Search for the biaxial strain in the (110) plane that sets the electronic permittivity of TaCu3S4 (P-43m)

We determine, with PBEsol calculations in VASP, the biaxial strain in the (110) plane that brings the electronic permittivity of TaCu3S4 (P-43m) to 6.68 within 0.03. The available settings are limited to -3, -1.5, 0, +1.5 and +3 %.

We start at 0 %, which gives 6.39. Being below the target, this result alone does not show which way to move. A run at +3 % gives 6.17.

Drawing a straight line through the last two results gives about -4.0 % for the target. We use -3 %, the nearest available setting, and obtain 6.69. This meets the target of 6.68 within the tolerance, and no further runs are needed.